### Searching crystals that contain scandium for a target effective electron mass

Target: an effective electron mass of 2.7 mₑ, within 0.1 mₑ. Candidates: 10 crystals that contain scandium. Method: r2SCAN in the unnamed plane-wave code, one crystal per run. From earlier calculations, the minimum direct gap of each candidate is already known:

```
candidate            minimum direct gap (eV)
YSc2Ga2N5 (Imm2)                         1.4
Y2Sc3AlN6 (C2/m)                         1.5
ScBN2 (R3m)                              3.0
KScZr2O6 (P4/mmm)                        2.4
Sc2TaN3O (Immm)                          0.5
LuScAl2O6 (I-42m)                        3.5
ScGa2InS6 (Imm2)                         0.6
Y2Sc5GaN8 (P4/mmm)                       0.6
KScZr2O6 (Pmm2)                          3.9
LaYSc8Ga2N12 (C2/m)                      0.4
```

We rely on a trend seen earlier for crystals that contain scandium: where the minimum direct gap is larger, the effective electron mass is mostly larger as well. This helps decide which candidate comes next. First up is YSc2Ga2N5, with a calculated effective electron mass of 0.4 mₑ. That is below the target, so the next candidate should have a larger minimum direct gap: LuScAl2O6, whose minimum direct gap is 3.5 eV. It gives 1.2 mₑ. Too low. We move to a crystal with a larger minimum direct gap, namely KScZr2O6 (Pmm2) (3.9 eV), which gives 2.7 mₑ. This is close enough to the target, and the search among the candidates ends here after three runs.